### Target electron affinity within a group of single layers

Target: an electron affinity of 4.413 eV, within 0.040 eV. Candidates: 8 single layers. Each is calculated in turn with HSE06 in the unnamed plane-wave code. Before these calculations, all structures had been relaxed with r2SCAN. Band gap for each candidate, from earlier calculations:

| candidate | band gap (eV) |
|---|---|
| ThTe2I2 | 2.237 |
| YTe2I2 | 1.700 |
| HfTe2I2 | 1.850 |
| ZrTe2I2 | 1.746 |
| Sb2Te3 | 1.043 |
| Hf2SeS3 | 1.766 |
| Bi2Te3 | 1.412 |
| Zr2SeS3 | 1.660 |

For single layers, earlier results indicate that the electron affinity is mostly smaller where the band gap is larger. The search uses this to decide which candidate to try.

First candidate: ZrTe2I2, with 4.096 eV. The result is below the target. Bi2Te3 has a smaller band gap (1.412 eV) and is tried next. It gives 4.393 eV. That matches 4.413 eV. Search done after two runs.